HfSe2 (CdI2 type) and biaxial strain in the (0001) plane: a step-by-step search for a wanted volume per atom

Suppose we want the volume per atom of HfSe2 (CdI2 type) to be 23.64 Å³, within 0.09 Å³. At which biaxial strain in the (0001) plane does this happen? We find out through calculations with PBE+D3(BJ), run in GPAW. Only -4.5, -3, -1.5 and 0 % are available as settings for the runs, and any answer must be chosen from among them.

A first run at -4.5 % gives us 22.46 Å³. Since the result so far is too low and since stretching a crystal usually gives it more volume, the sensible next step is -1.5 %. Running it gives 23.59 Å³. This is close enough to 23.64 Å³ to count as a match, so no further runs are needed. In total we made two runs.